Which pressure gives Nb2AsP (Pc) a lattice parameter a of 4.802 Å within 0.004 Å? Calculations with PBE in GPAW 26.7.0 answer this. Only 0, 3, 6 and 12 GPa can be used as settings for the runs.

We start at 12 GPa and obtain 4.743 Å. The value so far is too low. Since pressure usually shortens the lattice parameters, the next run uses 6 GPa, which gives 4.778 Å. The last two runs, joined by a straight line, point to about 1.9 GPa. At 3 GPa, the nearest setting available, the result is 4.799 Å. This meets the target within the tolerance, which ends the search.